## The mean nearest-neighbour distance of Ba2TaBiO6 (R-3) as a function of the biaxial strain in the (0001) plane

This part of the report searches for the biaxial strain in the (0001) plane that gives Ba2TaBiO6 (R-3) a mean nearest-neighbour distance of 2.1725 Å, within 0.0010 Å, based on calculations with r2SCAN in the unnamed plane-wave code. Only the settings -1.6, -0.8, 0, +0.8 and +1.6 % were available for the runs.

At +0.8 %, the first calculation gives 2.1846 Å.

It is known that stretching a crystal usually moves its atoms apart. As the current value was too high, this pointed towards 0 %, and that run returned 2.1769 Å.

A straight line through the last two runs reaches the target at about -0.46 %, so the next run was made at the nearest available setting, -0.8 %, which gives 2.1696 Å.

Neither -0.8 % nor 0 % meets the tolerance, although the target of 2.1725 Å lies between their results and the two settings are neighbours. The closest result is 2.1696 Å, from -0.8 %. Drawing a straight line between both results gives about -0.48 % for the target.